# Determination of the pressure that yields a target volume per atom in Y2PTe2S (P-3m1)

The target is a volume per atom of 23.40 Å³ for Y2PTe2S (P-3m1), within 0.10 Å³. The corresponding pressure is located by a sequence of PET-OMat-S calculations in UPET. The available runs are restricted to 0, 2, 4 and 8 GPa, and no intermediate settings can be computed.

The initial run is made at 2 GPa and yields 23.97 Å³. The current value is too high. It is known that pressure lowers the volume per atom. The search therefore moves to 8 GPa, which yields 22.28 Å³. A straight line through the last two runs reaches the target at about 4.0 GPa. The nearest available setting, 4 GPa, gives 23.34 Å³. Since this is within the tolerance, the search terminates here, having required three runs.